The task is to find the biaxial strain in the (001) plane at which GaAlSb2 (C2/m) has an in-plane stress of -1.824 GPa, within 0.200 GPa. Each trial is an r2SCAN calculation in VASP 6.6.1. It should be borne in mind that the computations are limited to -2, -1, +1 and +2 %.

A first calculation at +1 % yields 1.299 GPa. It is known that more stretching needs more tensile stress. With the present result too high, that points us towards -2 %, and the calculation there gives -1.906 GPa. That result is close enough to the target of -1.824 GPa, and the search ends after two runs.